The question here concerns Sn5Se7S3 (Cm): what shear strain between [010] and [100] brings its band gap to 0.56 eV, give or take 0.01 eV? Calculations with PBE+D3(BJ), carried out in Quantum ESPRESSO, provide the answer. In answering it, we can draw only on calculations at 0, +2.25, +4.5 and +6.75 %, the settings at which runs are possible.

A first calculation at 0 % returns 0.58 eV. The first run already used a setting at one end of the available range, and its value came out too high. Only settings on one side of it are therefore left to try, so the search moves on to +2.25 %, which gives 0.53 eV. Although the target of 0.56 eV lies between the results for 0 % and +2.25 %, which are neighbours among the available settings, neither result is within the tolerance, so no setting meets the requirement. The nearest is 0 %, giving 0.58 eV. Interpolating linearly between the two suggests that the target would be reached at roughly +0.9 %.